### Finding the strain along [0001] under uniaxial stress that gives Sc2AlInN4 (R-3m) a chosen static permittivity

The task is to find the strain along [0001] under uniaxial stress at which Sc2AlInN4 (R-3m) has a static permittivity of 37.78, within 0.20, using PBEsol in VASP. The choice is limited to -2, -1, 0, +1 and +2 %, since runs are possible only there.

At 0 %, the first run gives 36.52. The value is too low. With one run the direction is unknown, so a second is made at +1 %, giving 37.73. This meets the target of 37.78 within the tolerance after two runs.